Among 11 crystals that contain sodium, one with a band gap of 8.6 eV (tolerance 0.3 eV) is sought. Each candidate is calculated in turn with HSE06@PBE in GPAW 26.7.0. Before these calculations, the structures were relaxed using PBE.

Candidates with their known mean atomic mass:

| candidate | mean atomic mass (u) |
|---|---|
| K2NaAu3Sb2 (R-3m) | 117.0 |
| NaHf2BiO6 (P4mm) | 68.5 |
| NaCNO (R3m) | 16.3 |
| CsNaH2O2 (Pm) | 31.7 |
| NaLiTa2Se6 (R3) | 86.6 |
| NaLi3F4 (Pm-3m) | 15.0 |
| Na2AuP (Cmcm) | 68.5 |
| Na5LiF6 (C2/m) | 19.7 |
| Na2CdAu4S4 (Ibam) | 97.7 |
| Na2AlGaO4 (P-3m1) | 25.8 |
| K4Na4Si3GeAs8 (C2) | 50.2 |

Earlier results for crystals that contain sodium show that those with a higher mean atomic mass mostly have a smaller band gap. This guides the choice.

The first run, for Na2AuP, gives 0.8 eV. Too low. Next is NaLi3F4, whose mean atomic mass is lower (15.0 u). Result: 9.8 eV. The last two results, joined by a straight line, point to a mean atomic mass near 22.1 u. Na5LiF6, at 19.7 u, comes nearest and gives 8.5 eV. This matches 8.6 eV within the tolerance, so this crystal is the one looked for.